At what biaxial strain in the (001) plane does the mean nearest-neighbour distance of Fe4Ni3Pt (C2/m) reach 2.506 Å, to within 0.001 Å? This question is addressed here by calculations with EAM in LAMMPS 22 Jul 2025. The set of settings at which calculations were possible is limited to -1, 0, +1 and +2 %.

The starting point is +2 %, for which the calculation returns 2.510 Å.

At this stage the result is too high. It is known that stretching a crystal usually moves its atoms apart, and the search therefore moves to +1 %. This setting gives 2.506 Å. The result is therefore within the tolerance, and the search concludes.